**Mg2ZnCdO4 (Pm): finding the biaxial strain in the (001) plane that gives the wanted in-plane stress**

We want the in-plane stress of Mg2ZnCdO4 (Pm) to be 2.752 GPa, give or take 0.300 GPa. The setting we change is the biaxial strain in the (001) plane. Each run is a SevenNet-l3i5 calculation in SevenNet. Pick from -2, -1, +1 and +2 %. Those are the only settings we can run.

At -2 %, the first run gives -2.849 GPa. With the value too low, we look to what we know: more stretching needs more tensile stress. This points to +1 %, which gives 1.460 GPa. The linear estimate from the last two runs is about +1.9 %. The nearest setting is +2 %. There we get 2.927 GPa. That falls within the tolerance. We are done after three runs.

Here are all the runs from above, in the order in which they were done.

```
strain (%)  in-plane stress (GPa)
-2                         -2.849
1                           1.460
2                           2.927
```